At which biaxial strain in the (010) plane does Si9GeC2 (Cm) attain a volume per atom of 16.0 Å³ within 0.1 Å³? I address this question with PBEsol in the unnamed plane-wave code. I could only run calculations at -3, -1.5, 0, +1.5 and +3 %, so the answer is restricted to these settings.

I start at 0 % and obtain 16.4 Å³. At this point my result was too high. It is known that stretching a crystal usually gives it more volume, so the next setting I chose was −3 %, and it yielded 15.8 Å³. The last two runs, joined by a straight line, put the target at roughly −2.0 %. At −1.5 %, the nearest available setting, I find 16.1 Å³. The result agrees with 16.0 Å³ within the tolerance, which concluded the search. In total I made three runs.